The question here is at which share of Si replaced by Ge the lattice parameter a of CoSi (CsCl type) reaches 2.924 Å, within 0.007 Å, and we answer it with PET-OMat-S calculations in UPET. The calculations can only be carried out at 0, 25, 50, 75 and 100 %, so the answer has to come from among these settings.

The search begins at 0 %, where the value is 2.785 Å. The first run used the setting at the very end of the range, and its result came out too low. That leaves only the settings on one side of it, so the next run used 25 %, which gave 2.822 Å. A linear estimate based on the last two runs suggests about 94 %, so the next run is at 100 %, which comes out at 2.927 Å. With that, the result sits within the tolerance of the target, and the search closes after three runs.